The aim is to find, among 9 crystals that contain cobalt, one whose density equals 7.018 g/cm³ within 0.200 g/cm³. Candidates are calculated one at a time with MACE-MPA-0, using MACE 0.3.16. The mean atomic mass, known beforehand for all candidates, is given in the table below.

```
candidate   structure  mean atomic mass (u)
TiCo3Ir3Mo         Pm                   112
FeCo2Pt        P4/mmm                    92
CoAuSi2        Pmn2_1                    78
LuCo3B2        P6/mmm                    62
CoPd2PtSi4         Pm                    72
Al2CoNiRu        I4mm                    55
Co3CuAg2         P3m1                    76
Co3BiO8          R-3m                    43
CoNiC2           Amm2                    35
```

For crystals that contain cobalt, earlier results indicate that the density is mostly higher where the mean atomic mass is higher. This trend guides the search.

The calculation begins with Co3CuAg2 and yields 9.215 g/cm³. Being above the target, the result calls for a lower mean atomic mass. The next candidate, Al2CoNiRu at 55 u, gives 7.072 g/cm³. This crystal meets the target, and no further candidates are examined.